Among 11 crystals that contain platinum, a crystal with a density of 11.325 g/cm³, within 0.200 g/cm³, was sought. Candidates were calculated one after another with PET-MAD-S 1.6 in UPET.

The known values of mean atomic mass for the candidates were:

```
candidate           mean atomic mass (u)
Ta6PtRh (P4/mmm)                   173.0
TiPtSi (Pnma)                       90.3
AuPtSnBi (P3m1)                    179.9
SrZrPt2Bi2 (R3m)                   164.5
LiGa2Pt (Heusler)                   85.4
CuPtAsS2 (Cmc2_1)                   79.5
Sr2PtTeO6 (I4/m)                    59.4
PtTe (R-3m)                        161.3
PtSbAs (P2_13)                     130.6
Ba4Ti2PtO10 (Cmce)                  58.8
Li2Pt3SN8 (R-3m)                    53.1
```

The choice of candidates followed earlier results for crystals that contain platinum, in which a higher mean atomic mass mostly came with a higher density. First, AuPtSnBi was calculated, giving 12.850 g/cm³. The value lay above the target. PtTe, with a lower mean atomic mass of 161.3 u, was calculated next and gave 11.341 g/cm³. This crystal met the tolerance, and the search stopped after two runs.